Question: which of the 12 films with (10-10) faces reaches a surface energy of 1.6 J/m², within 0.1 J/m²? It is answered by calculating one candidate at a time with PET-OMat-S in UPET. The mean nearest-neighbour distance of each candidate is known from earlier calculations:

| candidate | crystal structure | film | mean nearest-neighbour distance (Å) |
|---|---|---|---|
| Zr2TaC3(10-10) | P-3m1 | 8.4 Å | 2.17 |
| Ti2Ga(10-10) | P6_3/mmc | 15.5 Å | 2.63 |
| NiPd(10-10) | R-3m | 4.6 Å | 2.46 |
| GeSn(10-10) | NiAs type | 7.1 Å | 2.90 |
| Ni2P(10-10) | P-62m | 20.1 Å | 2.23 |
| NiCuSb2(10-10) | P-3m1 | 10.5 Å | 2.54 |
| Ta5NbN6(10-10) | P-62m | 4.5 Å | 2.00 |
| Re2N(10-10) | P6_3/mmc | 7.4 Å | 2.14 |
| TiTaC2(10-10) | R-3m | 5.4 Å | 2.02 |
| Sc2AlN3(10-10) | P-3m1 | 5.4 Å | 1.94 |
| Cu5Pt(10-10) | P-3m1 | 9.0 Å | 2.51 |
| YAgPb(10-10) | P-62m | 19.6 Å | 3.00 |

Among films with (10-10) faces, a larger mean nearest-neighbour distance has mostly gone with a lower surface energy in earlier results, so the search uses this as a guide.

Candidate one, Re2N(10-10), has a surface energy of 2.7 J/m².

To bring the value down, NiCuSb2(10-10) is taken next, since its mean nearest-neighbour distance is larger (2.54 Å). The result is 0.7 J/m².

The straight line through the last two points meets the target at a mean nearest-neighbour distance near 2.36 Å. The candidate closest to this is NiPd(10-10) (2.46 Å): 1.7 J/m².

That matches the target of 1.6 J/m², and the search stops after three runs.